## A target Young's modulus and where to find it among crystals with the half-Heusler structure

Here 11 crystals with the half-Heusler structure are checked one at a time for a Young's modulus of 86 GPa, to within 9 GPa, using LDA in CP2K. From earlier calculations, we already know the mean nearest-neighbour distance of every candidate. The table lists them.

| candidate | mean nearest-neighbour distance (Å) |
|---|---|
| CsKSe | 3.4192 |
| TiCoBi | 2.5567 |
| CaMgSi | 2.8778 |
| InNiSb | 2.6588 |
| RbKTe | 3.5282 |
| CsKS | 3.2963 |
| CsKTe | 3.6366 |
| MnCoS | 2.2923 |
| TiNiSi | 2.3642 |
| ZrCoAs | 2.4787 |
| TiNiGe | 2.3936 |

Among crystals with the half-Heusler structure, a larger mean nearest-neighbour distance has mostly gone with a lower Young's modulus in earlier results. That guides the choice here.

1. The search opens with CsKS, whose Young's modulus is 14 GPa.
2. The result is too low. We move to InNiSb, whose mean nearest-neighbour distance is smaller at 2.6588 Å, and get 99 GPa.
3. By a linear estimate, the target needs a mean nearest-neighbour distance of about 2.7563 Å. Among the remaining crystals, CaMgSi is closest at 2.8778 Å. Its result is 80 GPa.

That matches 86 GPa within the tolerance, so this is our crystal.